# Which of the sheets that contain titanium meets a target effective hole mass

Among 9 sheets that contain titanium, which one reaches an effective hole mass of 0.28 mₑ, within 0.01 mₑ? Calculations with PBE in VASP go through them one at a time.

Earlier calculations already give the band gap of each candidate:

```
candidate,band gap (eV)
ZrHfTiSnS8,0.8
Zr2TiSe2S4,0.4
ZrTiPt2S8,0.6
ZrTiSnS6,0.5
ZrHf2TiS8,0.7
Hf2TiSnS8,0.7
Hf2TiSe2S4,0.4
ZrHfTiS6,0.8
Hf2TiSeS5,0.4
```

The choice is guided by a trend seen earlier for sheets that contain titanium: those with a larger band gap tend to have a larger effective hole mass.

The search opens with Hf2TiSe2S4, and the result is 0.18 mₑ. The result is below the target. Moving to a larger band gap, we try ZrTiPt2S8 (0.6 eV), which gives 0.62 mₑ. That is too high, so a crystal with a smaller band gap is next: ZrTiSnS6, whose band gap is 0.5 eV. It gives 0.27 mₑ. That matches 0.28 mₑ closely enough, so this crystal is the one.